## Finding the biaxial strain in its plane that gives TlBr (single layer) a chosen minimum direct gap

We look for the biaxial strain in its plane that brings the minimum direct gap of TlBr (single layer) to 3.534 eV within 0.006 eV, using r2SCAN in GPAW 26.7.0. The calculations start from structures already relaxed with PBE. Runs are possible at 0, +0.8, +1.6 and +3.2 %, and at no other setting.

A first run at 0 % returns 3.407 eV. Since the first run sits at the end of the range and falls short, the next step goes the only way left. We try +0.8 % and obtain 3.435 eV. A straight line through the last two runs reaches the target at about +3.63 %. The nearest available setting, +3.2 %, gives 3.534 eV. We accept this result, since it falls within the tolerance around the target 3.534 eV. The search ends after three runs.